### Finding the biaxial strain in the (001) plane at which InP (zinc blende) reaches a target maximum zone-centre phonon frequency without LO shift

We want the biaxial strain in the (001) plane at which InP (zinc blende) has a maximum zone-centre phonon frequency without LO shift of 301.2 cm⁻¹, give or take 0.8 cm⁻¹. To find it we run PET-OMat-S+D3(BJ) calculations with UPET. What we have to work with is a fixed set of settings, namely -2, -1, 0, +1 and +2 %.

Beginning at +2 %, the result is 291.8 cm⁻¹. An extreme setting was tried first, and its value is too low. The search therefore moves to the remaining side, starting with 0 %, which yields 296.2 cm⁻¹. Following a straight line through the last two results lands us near -2.3 %. Running at the closest setting, -2 %, we get 307.6 cm⁻¹. The linear estimate from the last two runs is about -0.9 %. We take -1 %, as close as we can get, which gives 301.7 cm⁻¹. That result is within the tolerance, and the search ends.